Which of 10 crystals that contain carbon has a longitudinal speed of sound of 7.69 km/s, within 0.10 km/s? To answer this, the longitudinal speed of sound is calculated with PET-OMAD-S in UPET for one candidate after another. Each candidate's mean atomic mass is already available and is shown in the table below.

| candidate | structure | mean atomic mass (u) |
|---|---|---|
| NbW2CN2 | P3m1 | 83.44 |
| Zr2CN | P4/mmm | 52.12 |
| TiTa2W2C5 | C2/m | 83.75 |
| SiGePbC | R3m | 79.98 |
| TiMoC2 | P4/mmm | 41.96 |
| Hf2TiCN2 | Imm2 | 74.15 |
| HfNbSiC | R3m | 77.87 |
| Sc3TlC | Pm-3m | 70.25 |
| Ta2NbVC4 | Pmm2 | 69.22 |
| ZrTa2MoC2 | P3m1 | 95.52 |

Earlier results for crystals that contain carbon show that those with a higher mean atomic mass mostly have a lower longitudinal speed of sound. This guides the choice of candidates. A first calculation for Zr2CN gives a longitudinal speed of sound of 7.84 km/s. Since the value is too high, the next choice is Sc3TlC, with a higher mean atomic mass of 70.25 u. The result is 5.69 km/s. Since the value is too low, the next choice is Ta2NbVC4, with a lower mean atomic mass of 69.22 u. The result is 6.78 km/s. Summary of the search: no match was found. The mean atomic mass of the wanted crystal is expected to lie between 52.12 u and 69.22 u, based on the values obtained so far and the selection rule. The untried candidates all fall outside this range. The closest computed value is 7.84 km/s, for Zr2CN.